# Screening of crystals that contain tungsten for a target volume per atom

The volume per atom of 11 crystals that contain tungsten is computed candidate by candidate at the optB88-vdW level in CP2K until a value of 20.2 Å³ within 0.3 Å³ is obtained. For every candidate, the mean atomic mass is already available and is listed below.

```
candidate	mean atomic mass (u)
ZrWS4 (P2/m)	67.2
W2TeSe3 (Cm)	122.0
NbWSe3S (P3m1)	91.0
WMoTe2Se2 (P3m1)	115.5
Ti3W2Si3 (P6_3/mcm)	74.4
ZnWO4 (P2/c)	52.2
WMoTeS3 (P3m1)	83.9
ReW2S6 (Cm)	82.9
WSe2 (P6_3mc)	113.9
Ti6V3WSi6 (P312)	49.5
WMo3 (P4/mmm)	117.9
```

Candidates are selected on the basis that, for crystals that contain tungsten, earlier results mostly link a higher mean atomic mass with a larger volume per atom.

A value of 23.0 Å³ is obtained for W2TeSe3, the first candidate.

The result lies above the target, and the next candidate is therefore WMoTe2Se2, whose mean atomic mass is lower at 115.5 u. A value of 24.3 Å³ is obtained.

The value obtained for WMoTe2Se2 does not follow the expected trend, suggesting that factors other than mean atomic mass play a role. Further candidates are calculated. A lower mean atomic mass is sought next because the value is too high, and NbWSe3S, with a mean atomic mass of 91.0 u, gives 21.4 Å³.

A straight line through the last two results places the target at a mean atomic mass of about 80.9 u. Of the remaining candidates, ReW2S6 (82.9 u) lies closest and gives 18.1 Å³.

Linear estimation based on the last two results indicates a mean atomic mass of roughly 88.1 u. The candidate nearest to this, WMoTeS3 at 83.9 u, results in 20.2 Å³.

With this value, the target of 20.2 Å³ is reached, and this crystal was taken as the answer after five runs.